A target substitution energy among silicon-doped crystals

Which of 9 silicon-doped crystals reaches a substitution energy of 2.686 eV, within 0.070 eV, is settled by calculation. With PBE in the unnamed plane-wave code, the candidates are treated one at a time. The table below lists the change in volume per atom of each candidate, as known from earlier calculations.

```
candidate,crystal structure,defect,change in volume (%)
Al4GaP5,Imm2,"Si-doped, cell of 30 atoms",-1.2
Zr2NbMoC4,C2/m,"Si-doped, cell of 32 atoms",3.4
Mg3BN3,P6_3/mmc,"Si-doped, cell of 56 atoms",1.2
Be2Al3GaO8,Pm,"Si-doped, cell of 42 atoms",-0.1
In2Te2S,Cm,"Si-doped, cell of 30 atoms",-0.3
AlGaFeCo,P4mm,"Si-doped, cell of 32 atoms",-0.9
AlGaBAs3,P3m1,"Si-doped, cell of 54 atoms",-0.2
Zr3CN2,C2/m,"Si-doped, cell of 24 atoms",4.1
Al3BN4,Cmc2_1,"Si-doped, cell of 64 atoms",1.4
```

Within silicon-doped crystals, earlier results show a larger change in volume per atom mostly paired with a higher substitution energy, and this is what guides the choice here.

The search starts with Si-doped In2Te2S. Its substitution energy is 1.154 eV. This is too low, so the next candidate should have a larger change in volume per atom: Si-doped Mg3BN3, with a change in volume per atom of 1.2 %. It gives 2.675 eV. Since the result is within the tolerance, the search has found its crystal.